Goal: find the uniaxial strain along z at which MgO (rock salt) has a band gap of 5.31 eV (±0.02 eV). All runs used LDA in the unnamed code. Runs are only available at -3, -2.5, -2, -1.5, -0.5, 0, +0.5, +1, +1.5, +2, +2.5 and +3 %.

First run at 0 %, result 5.03 eV.

That is too low, and one run doesn't tell which way to go, so I tried −1.5 %: 5.18 eV.

A straight line through the last two runs reaches the target at about −2.80 %. The nearest available setting is −3 %, which gives 5.32 eV.

This is within the tolerance, and the search is done.